Target: a mean nearest-neighbour distance of 2.213 Å for TaNbCN (P4/mmm), with a tolerance of 0.001 Å. The setting to vary is the strain along [001] under uniaxial stress, and the calculations use r2SCAN in VASP. Only the settings 0, +1.5, +3 and +4.5 % are available, so the search is limited to these values.

The search opens with a run at +3 %, which gives 2.207 Å. Since the value is too low and one run cannot tell the direction, we also run at +4.5 %. The result is 2.202 Å.

A linear estimate based on the last two runs gives +1.2 %. Next is +1.5 %, the closest available setting, with a result of 2.212 Å. This meets the target of 2.213 Å within the tolerance. The search is complete.